Candidates come from a set of 11 antimony-doped crystals, and LDA calculations in VASP give the change in volume per atom of each in turn until one reaches 1.0 %, within 0.1 %.

The table below collects the distance to the site's neighbours of the candidates from earlier calculations.

| candidate | crystal structure | defect | mean distance to neighbours (Å) |
|---|---|---|---|
| InIrBi | half-Heusler | Sb-doped, cell of 24 atoms | 2.70 |
| HgZnTe2 | R3m | Sb-doped, cell of 28 atoms | 2.96 |
| SiGe3C | R3m | Sb-doped, cell of 40 atoms | 2.55 |
| SrLi2GeS4 | I-42m | Sb-doped, +0.8% biaxial strain in the (001) plane, cell of 32 atoms | 2.45 |
| Si2GeSn3N8 | Pm | Sb-doped, cell of 28 atoms | 2.01 |
| Mg6SeS5 | P3m1 | Sb-doped, cell of 48 atoms | 2.71 |
| MgZnSi2O6 | R3 | Sb-doped, cell of 40 atoms | 2.08 |
| Ge3Sn | R3m | Sb-doped, +0.5% biaxial strain in the (0001) plane, cell of 28 atoms | 2.69 |
| SiGe4Sn3 | P-43m | Sb-doped, cell of 32 atoms | 2.66 |
| GeSn3O8 | Immm | Sb-doped, cell of 24 atoms | 2.04 |
| ZrTaNb2N4 | P3m1 | Sb-doped, −2.4% biaxial strain in the (0001) plane, cell of 32 atoms | 2.32 |

Among antimony-doped crystals, a larger distance to the site's neighbours mostly goes with a smaller change in volume per atom, according to earlier results. The search uses this to choose among the candidates.

We start with Sb-doped GeSn3O8, which gives 1.6 %. The result lies above the target. We move to a larger distance to the site's neighbours and take Sb-doped MgZnSi2O6 (2.08 Å), which yields 4.2 %. Contrary to the rule of thumb, Sb-doped MgZnSi2O6 lands further from the target, which shows that the distance to the site's neighbours is not the only factor. We continue. Since the value is too high, the next choice is Sb-doped Mg6SeS5, with a larger distance to the site's neighbours of 2.71 Å. The calculation returns 1.0 %. With this result, the crystal matches the target, and the search finishes.